Y (hcp): Drude plasma energy against pressure

Which pressure brings the Drude plasma energy of Y (hcp) to 4.53 eV, within 0.02 eV? BLYP calculations in VASP give the answer. The structures were relaxed beforehand with PBEsol, a different method. Runs are possible only at 0, 1.5, 3 and 4.5 GPa.

Starting at 0 GPa gives 4.20 eV.

The opening run took the outermost setting and fell short of the target. This leaves a single direction open. Moving to 3 GPa gives 4.53 eV.

With this result inside the tolerance, the search is complete.